## Search over strain along [010] under uniaxial stress for a target mean nearest-neighbour distance of FeCoNiPt (Pmmm)

The question here is at which strain along [010] under uniaxial stress the mean nearest-neighbour distance of FeCoNiPt (Pmmm) comes within 0.0005 Å of 2.5784 Å. I answered it with PET-OMat-S calculations in UPET. I can only run the calculation at the following settings: 0, +0.5, +1 and +1.5 %.

A first calculation at 0 % gives 2.5710 Å. The current value is too low. From physics, stretching a crystal usually moves its atoms apart. The next setting is therefore +0.5 %, and there the value is 2.5747 Å. Taking the last two runs and joining them by a straight line gives about +1.00 % for the target. Running +1 %, the closest available, gives 2.5783 Å. The result meets the target of 2.5784 Å within the tolerance, so the search ends after three runs.